A search was undertaken among 11 crystals that contain beryllium for a band gap of 3.076 eV, within 0.100 eV. Candidates are treated individually, with DD-r2SCANH in VASP 6.6.1. The structures used here were relaxed beforehand with r2SCAN.

The mean atomic mass of each candidate is already known and is listed in the following table.

```json
[
  {"candidate": "ZnBeSe2 (I-42d)", "mean atomic mass (u)": 58.1},
  {"candidate": "BeSe (zinc blende)", "mean atomic mass (u)": 44.0},
  {"candidate": "ZnBeTe2 (P-4m2)", "mean atomic mass (u)": 82.4},
  {"candidate": "BeS (zinc blende)", "mean atomic mass (u)": 20.5},
  {"candidate": "Zn2BeSeS2 (I-4m2)", "mean atomic mass (u)": 47.1},
  {"candidate": "CsBe4P3 (P4/mmm)", "mean atomic mass (u)": 32.7},
  {"candidate": "BeTe (zinc blende)", "mean atomic mass (u)": 68.3},
  {"candidate": "NaBeAs (P6_3/mmc)", "mean atomic mass (u)": 35.6},
  {"candidate": "BeO (zinc blende)", "mean atomic mass (u)": 12.5},
  {"candidate": "ZnBeS2 (I-42d)", "mean atomic mass (u)": 34.6},
  {"candidate": "NaBeSb (P6_3/mmc)", "mean atomic mass (u)": 51.3}
]
```

Earlier results for crystals that contain beryllium show that those with a higher mean atomic mass mostly have a smaller band gap, and this guides the choice of candidates.

The search started from ZnBeS2, for which the calculated band gap is 4.619 eV. Since the value exceeds the target, the next candidate was chosen with a higher mean atomic mass. This is Zn2BeSeS2, at 47.1 u, and the result was 4.007 eV. Joining the last two results by a straight line gives a mean atomic mass of about 66.1 u for the target. Among those left, BeTe (68.3 u) is nearest, and its result was 3.030 eV. This identifies the crystal sought, and no further candidates need to be examined.